## Finding a crystal with a chosen surface energy among films with (111) faces

The aim is to find which of 14 films with (111) faces has a surface energy of 2.242 J/m², within 0.090 J/m². The surface energy is calculated for one candidate at a time with MACE-MPA-0 in MACE.

Earlier calculations give the following values of mean nearest-neighbour distance for the candidates.

```
candidate   crystal structure    film  mean nearest-neighbour distance (Å)
ZnPt3(111)         Cu3Au type   6.7 Å                                2.739
Mn(111)                   fcc   6.1 Å                                2.518
Co3Au(111)         Cu3Au type   8.4 Å                                2.492
Na2S(111)        antifluorite   7.5 Å                                2.819
MnBe3(111)         Cu3Au type  11.2 Å                                2.213
Al3Rh(111)         Cu3Au type  17.7 Å                                2.669
Ta(111)                   bcc   3.8 Å                                2.626
Cd3Ni(111)         Cu3Au type   4.7 Å                                2.725
NiSi2(111)           fluorite  15.6 Å                                2.327
Ti2Ni(111)       antifluorite  10.1 Å                                2.504
Co(111)                 Fd-3m   9.4 Å                                2.367
LuGa3(111)         Cu3Au type  12.0 Å                                2.914
AuBi2(111)           fluorite   8.2 Å                                3.027
GdTl3(111)         Cu3Au type   5.5 Å                                3.277
```

Among films with (111) faces, a larger mean nearest-neighbour distance has mostly come with a lower surface energy in earlier results. The search used this to decide which candidate to try. For the first candidate, GdTl3(111), the result is 0.525 J/m². Too low, so a crystal with a smaller mean nearest-neighbour distance is tried: Al3Rh(111), at 2.669 Å, which gives 0.844 J/m². Because this is too low, we move to a smaller mean nearest-neighbour distance and calculate MnBe3(111), whose mean nearest-neighbour distance is 2.213 Å. This gives 2.235 J/m². This is within the tolerance, and the search ended after three runs with this crystal.